We look for the strain along [111] under uniaxial stress at which Ba2ZrPbO6 (Fm-3m) has a birefringence of 0.005 (to within 0.001), using r2SCAN in the unnamed code. Runs can be performed at -1, -0.5, 0, +0.5 and +1 %, but not at any intermediate setting.

At 0 %, the first result is 0.000. The result falls short of the target, and with one point the direction is unclear. At +1 % we obtain 0.009.

The last two runs suggest, on a straight line, a setting of about +0.56 %. We use +0.5 % and get 0.005. This lies within the tolerance, which completes the search.